Here, 12 crystals that contain yttrium are candidates. One of them should have a band gap of 3.8 eV, within 0.2 eV. The candidates are calculated one by one with PBEsol, using the unnamed code.

Earlier calculations give the following values of formation energy for the candidates.

| candidate | structure | formation energy (eV/atom) |
|---|---|---|
| Y3ZrN4 | Cmmm | -1.8932 |
| YGaP2 | P3m1 | -0.5634 |
| YSc4InN6 | Pm | -1.6135 |
| LuYO3 | C2/m | -3.5731 |
| Y2TaNbO8 | C2 | -3.2943 |
| YPt6B2 | P6/mmm | -0.6795 |
| YRh2Si2 | I4/mmm | -1.1832 |
| YSc7In4N12 | I4mm | -1.2456 |
| YGaPt2 | P6_3/mmc | -1.0517 |
| YZn2 | cubic Laves | -0.3611 |
| YScAlGaN4 | Cm | -1.1969 |
| LaLuY2O6 | P3m1 | -3.5229 |

For crystals that contain yttrium, earlier results indicate that a higher formation energy mostly goes with a smaller band gap. The candidates are chosen with this in mind.

The first choice is LuYO3, with a result of 4.1 eV. This is too high. So a crystal with a higher formation energy is taken next: LaLuY2O6, with -3.5229 eV/atom. It gives 3.9 eV. This crystal is accordingly the one looked for, and no further crystals are examined.